Among 13 point defects in crystals that contain lead, I looked for one with a maximum gap near the Fermi level of 1.252 eV, within 0.080 eV, calculating the maximum gap near the Fermi level with r2SCAN in the unnamed plane-wave code for one candidate at a time.

The table below lists the distance to the site's neighbours of each candidate, as known from earlier calculations.

| candidate | crystal structure | defect | mean distance to neighbours (Å) |
|---|---|---|---|
| PbTiO3 | P4mm | Cd-doped, cell of 40 atoms | 2.2134 |
| Pb6Te2Se3S | P3m1 | Sb-doped, cell of 36 atoms | 2.9732 |
| K2Ge2Pb2O7 | P-3 | Ba-doped, cell of 39 atoms | 2.7674 |
| SnPb3O6 | R-3 | Bi-doped, cell of 40 atoms | 2.1390 |
| ScTaPb2O6 | Amm2 | In-doped, cell of 30 atoms | 2.2279 |
| PbSe | rock salt | I-doped, cell of 32 atoms | 3.2953 |
| PbS | rock salt | 6.25% Mg | 2.7696 |
| PbTe | rock salt | V-doped, cell of 32 atoms | 3.0131 |
| Sn3Pb3SeS5 | Cm | 11.1% Li | 2.9060 |
| HfTiPb2O6 | I4mm | In-doped, cell of 40 atoms | 2.6510 |
| Pb3TeSeS | P3m1 | In-doped, cell of 24 atoms | 2.9861 |
| Ti3PbO7 | P2_1/m | In-doped, cell of 44 atoms | 2.1594 |
| Pb5Se3S2 | C2/m | 16.7% Cl | 3.1632 |

For point defects in crystals that contain lead, earlier results indicate that the maximum gap near the Fermi level is mostly smaller where the distance to the site's neighbours is larger. The choice of candidates followed this.

The first candidate was PbS with 6.25% Mg, for which the maximum gap near the Fermi level came out as 0.667 eV.

This value is too low. A smaller distance to the site's neighbours was called for, so I chose In-doped HfTiPb2O6, at 2.6510 Å, which gave 0.855 eV.

To bring the value up, the next crystal needed a smaller distance to the site's neighbours. I took In-doped ScTaPb2O6, with 2.2279 Å, and the result was 1.093 eV.

As the value was too low, I moved to In-doped Ti3PbO7, whose distance to the site's neighbours of 2.1594 Å is smaller. It gave 2.333 eV.

This value is too high. A larger distance to the site's neighbours was called for, so I chose Cd-doped PbTiO3, at 2.2134 Å, which gave 2.315 eV.

I regret that the search ended without finding a crystal that meets the requirement. By the rule that guided it and by the results obtained, the distance to the site's neighbours of the wanted crystal should fall between 2.2134 Å and 2.2279 Å. No untried candidate lies in that interval. Of all the crystals computed, In-doped ScTaPb2O6 came closest, with 1.093 eV.